Search among crystals of space group I4/mmm for a given maximum atomic spin moment

Aim: to find which of 12 crystals of space group I4/mmm has a maximum atomic spin moment of 2.9 μB, within 0.2 μB. The maximum atomic spin moment is calculated with PBE+U in VASP 6.6.1, one candidate at a time.

The volume per atom of each candidate is known from earlier calculations and is listed below.

```json
[
  {"candidate": "K3Mn2F7", "volume per atom (Å³)": 16.5},
  {"candidate": "BaSr2Mn2O6", "volume per atom (Å³)": 14.8},
  {"candidate": "Rb2FeAgF6", "volume per atom (Å³)": 17.1},
  {"candidate": "Sr5Co2RuO10", "volume per atom (Å³)": 14.0},
  {"candidate": "Gd6Al23B", "volume per atom (Å³)": 19.0},
  {"candidate": "Na3Mn2F7", "volume per atom (Å³)": 14.9},
  {"candidate": "BaLa2Ni2O7", "volume per atom (Å³)": 13.2},
  {"candidate": "EuAl8Fe4", "volume per atom (Å³)": 15.0},
  {"candidate": "Sr3Cr2O5F2", "volume per atom (Å³)": 13.7},
  {"candidate": "Ba2MnIn2O6", "volume per atom (Å³)": 16.1},
  {"candidate": "BaY2Ni2O7", "volume per atom (Å³)": 12.3},
  {"candidate": "Na2Y2Mn3O10", "volume per atom (Å³)": 11.5}
]
```

Earlier work on crystals of space group I4/mmm shows that a larger volume per atom is mostly found together with a larger maximum atomic spin moment, and this is used to direct the search.

Candidate 1: Ba2MnIn2O6. Result: 4.2 μB. This is too high, so a crystal with a smaller volume per atom is taken next: BaSr2Mn2O6, with 14.8 Å³. It gives 3.8 μB. The result exceeds the target. The next candidate therefore has a smaller volume per atom: Sr3Cr2O5F2 (13.7 Å³), which gives 2.9 μB. That identifies the crystal in question, and the search stops here.